Calculations with LDA, performed in VASP, are used to determine the pressure at which the c-axis product of resistivity and mean free path of WC (WC type) equals 26.750 ×10⁻¹⁶ Ω m² to within 0.030 ×10⁻¹⁶ Ω m². Calculations are available only at the following settings: 0, 2.5, 5 and 7.5 GPa.

The initial setting is 0 GPa. This gives 26.961 ×10⁻¹⁶ Ω m².

The initial calculation was made at an extreme setting and produced a value above the target. This leaves only settings on one side, and the search proceeds to 5 GPa, for which the result is 26.421 ×10⁻¹⁶ Ω m².

A linear estimate from the two latest runs gives approximately 2.0 GPa. The nearest available setting is 2.5 GPa, where the result is 26.735 ×10⁻¹⁶ Ω m².

This is within the tolerance around the target, and no further runs are needed. The search required three runs in total.